# Finding the strain along [0001] under uniaxial stress that gives Ag3BO3 (R32) a chosen density

At what strain along [0001] under uniaxial stress does the density of Ag3BO3 (R32) come to 6.484 g/cm³, within 0.007 g/cm³? I answered this with PET-OMat-S calculations in UPET. In practice, runs were possible at the following settings and no others: -2.4, -1.2, 0, +1.2 and +2.4 %.

A first run was made at −2.4 %, and the result is 6.594 g/cm³. It is known that stretching a crystal usually lowers its density. As the result up to this point was too high, this pointed towards −1.2 %, which gave 6.551 g/cm³. The last two runs, joined by a straight line, point to about +0.7 %. At +1.2 %, the closest setting to that, the value is 6.470 g/cm³. The target lies between the results at −1.2 % and +1.2 %, so the next run was at 0 %, between the two. It gives 6.504 g/cm³. None of the available settings met the tolerance. The target, 6.484 g/cm³, lies between the results for 0 % and +1.2 %, two neighbouring settings, and +1.2 % comes closest with 6.470 g/cm³. Drawing a straight line between the two results gives an estimate of about +0.7 % for the target.